Among 10 crystals of space group Imma that contain carbon, a crystal is sought with a formation energy of 0.531 eV/atom, within a tolerance of 0.060 eV/atom. The formation energy of each candidate is calculated in turn with PBEsol, using VASP 6.6.1. For each candidate, the volume per atom has been determined in earlier calculations. These values are collected below.

```json
[
  {"candidate": "ZrHfC2", "volume per atom (Å³)": 12.48},
  {"candidate": "Hf2TaNbC4", "volume per atom (Å³)": 11.53},
  {"candidate": "Sn2C", "volume per atom (Å³)": 20.34},
  {"candidate": "Si2C", "volume per atom (Å³)": 12.11},
  {"candidate": "Ge2C", "volume per atom (Å³)": 15.00},
  {"candidate": "NbVC2", "volume per atom (Å³)": 9.95},
  {"candidate": "ZrTaC2", "volume per atom (Å³)": 11.75},
  {"candidate": "Pb2C", "volume per atom (Å³)": 23.96},
  {"candidate": "Si4C", "volume per atom (Å³)": 16.32},
  {"candidate": "Hf2CN", "volume per atom (Å³)": 11.78}
]
```

The choice is guided by a trend in earlier results for crystals of space group Imma that contain carbon: those with a larger volume per atom mostly show a higher formation energy.

1. For ZrHfC2, the first candidate, the calculation yields −0.980 eV/atom.
2. This result is too low, so a crystal with a larger volume per atom is taken next: Sn2C, with a volume per atom of 20.34 Å³. It gives 0.607 eV/atom.
3. Being too high, this value points to a crystal with a smaller volume per atom. Si4C, with 16.32 Å³, is calculated next and gives 0.486 eV/atom.

This crystal thus satisfies the criterion, and the search ends here.